Using RPBE in VASP, we calculate the effective electron mass of candidates from a set of 10 crystals that contain indium, one at a time, until one lies within 0.02 mₑ of 0.27 mₑ. The geometries come from an earlier relaxation with PBE. For each candidate, the minimum direct gap is known from previous calculations:

```
candidate	minimum direct gap (eV)
AlGaIn2O6 (R3)	2.078
AlInCdO4 (R3m)	1.177
YAlIn2N4 (Cm)	0.912
YSc2In2N5 (R3m)	1.795
AlGaIn2S6 (R3)	0.909
ScAlIn2N4 (Cm)	1.185
Sc2AlInN4 (Cm)	1.637
ScInO3 (R3c)	2.800
AlGaInAs3 (Imm2)	0.404
AlIn2As2P (Imm2)	0.473
```

Among crystals that contain indium, a larger minimum direct gap mostly goes with a larger effective electron mass, according to earlier results. That helps us decide which candidate to try.

For AlGaIn2S6, the first crystal we try, the result is 0.10 mₑ. The value is below the target, so we go to a larger minimum direct gap. Sc2AlInN4, with 1.637 eV, gives 0.53 mₑ. The last two results give a linear estimate of about 1.197 eV for the minimum direct gap. Of the crystals still left, ScAlIn2N4 is closest at 1.185 eV. Its result is 0.18 mₑ. The search stops here with no hit. Judging from the results and the selection rule, the minimum direct gap of the wanted crystal should lie between 1.185 eV and 1.637 eV, and no candidate left on the list has a minimum direct gap in that window. For reference, the nearest value came from ScAlIn2N4: 0.18 mₑ.